# A search of crystals of space group Pm for a given longitudinal speed of sound

Task: find which of 14 crystals of space group Pm has a longitudinal speed of sound of 4.98 km/s, within 0.20 km/s. Longitudinal speed of sound is calculated one candidate at a time with PET-MAD-S 1.6 in UPET 0.3.1.

Earlier calculations give the volume per atom for each candidate:

```json
[
  {"candidate": "Al4In2As5P", "volume per atom (Å³)": 24.199},
  {"candidate": "ZrTa3Si4", "volume per atom (Å³)": 15.574},
  {"candidate": "Ga6Sb3AsP2", "volume per atom (Å³)": 24.828},
  {"candidate": "ScAlIn2N4", "volume per atom (Å³)": 13.880},
  {"candidate": "Si2Ge4SnPb", "volume per atom (Å³)": 25.710},
  {"candidate": "Ge2SnPb", "volume per atom (Å³)": 30.456},
  {"candidate": "Ga3InSb4", "volume per atom (Å³)": 30.421},
  {"candidate": "GaInAsN", "volume per atom (Å³)": 18.813},
  {"candidate": "BaCa7Pb16", "volume per atom (Å³)": 31.667},
  {"candidate": "Si3Ge2SnN8", "volume per atom (Å³)": 11.882},
  {"candidate": "HfTiIr2Si4", "volume per atom (Å³)": 14.902},
  {"candidate": "Si7SnC8", "volume per atom (Å³)": 11.040},
  {"candidate": "AlIn5As5P", "volume per atom (Å³)": 26.950},
  {"candidate": "Y2GaBSb4", "volume per atom (Å³)": 27.300}
]
```

Among crystals of space group Pm, a larger volume per atom has mostly gone with a lower longitudinal speed of sound in earlier results. The search uses this to choose candidates.

1. Ga6Sb3AsP2 is calculated first and gives 4.58 km/s.
2. The result is below target. Next is GaInAsN, with a smaller volume per atom of 18.813 Å³, giving 4.84 km/s.

With this result inside the tolerance, this crystal is the answer. The search ends.